### The shear strain between [001] and [110] needed for a given mean nearest-neighbour distance of Si3GeSn2 (I-4m2)

For Si3GeSn2 (I-4m2), the task is to find the shear strain between [001] and [110] at which the mean nearest-neighbour distance comes to 2.5059 Å, give or take 0.0010 Å. The runs were done with MACE-MPA-0 in MACE. Keep in mind that we can only run the calculations at 0, +2.25, +4.5 and +6.75 %, so the answer has to be one of those settings.

The first run, at +4.5 %, gives 2.5123 Å. That lies above the target, and from one run there is no way to know the right direction. So I checked 0 %, and it gives 2.5262 Å. Drawing a straight line through the last two results puts the target at roughly +6.6 %. The closest setting I could use is +6.75 %, and it gives 2.5063 Å. This result is within the tolerance, which ends the search.

For reference, here is every run in the order it was done.

```
strain (%),mean nearest-neighbour distance (Å)
4.5,2.5123
0,2.5262
6.75,2.5063
```